Searching crystals of three elements for a chosen maximum zone-centre phonon frequency without LO shift

The task is to pick from 10 crystals of three elements the one whose maximum zone-centre phonon frequency without LO shift is 713 cm⁻¹, to within 20 cm⁻¹. Each candidate in turn is calculated with PBE, using the unnamed code. Each candidate's volume per atom, taken from earlier calculations:

```
candidate  structure  volume per atom (Å³)
V2Au4O7        P-3m1                 14.39
HgPd3C         Pm-3m                 14.78
ZnCdP4          F222                 20.87
Hg2TeS        P4/mmm                 25.55
SiPbC2          P3m1                 14.35
Ta2GaMo      Heusler                 16.80
BaSrO2          R-3m                 19.52
LuAl3O6           R3                  9.82
TiTaSi2         Pmmm                 15.27
MgHgS2        P4/mmm                 20.02
```

Earlier results on crystals of three elements show volume per atom and maximum zone-centre phonon frequency without LO shift moving in opposite directions in most cases. So a larger volume per atom points to a lower maximum zone-centre phonon frequency without LO shift.

The first candidate is MgHgS2. Its maximum zone-centre phonon frequency without LO shift comes out as 253 cm⁻¹.

The result falls short of the target, so a smaller volume per atom is needed. LuAl3O6 has 9.82 Å³ and gives 709 cm⁻¹.

This crystal fits. No further candidate is needed.